Which biaxial strain in the (001) plane brings the mean nearest-neighbour distance of Ti2CuS4 (spinel) to its target value

The question for this part of the work was at what biaxial strain in the (001) plane the mean nearest-neighbour distance of Ti2CuS4 (spinel) comes to 2.355 Å, within 0.002 Å. We answered it with GFN1-xTB calculations in tblite. Our runs are restricted to -2, -1, 0, +1 and +2 %, which means any answer must come from among these points.

The search opened with a run at 0 %, which gave 2.358 Å.

Since stretching a crystal usually moves its atoms apart, and the value found so far was too high, the search shifted to −1 %, where the result was 2.349 Å. With the neighbouring settings −1 % and 0 % bracketing the target of 2.355 Å but neither result within the tolerance, the search concluded without success. Of the two, 0 % came nearest, at 2.358 Å. Linear interpolation between them gives an estimate of about −0.3 %.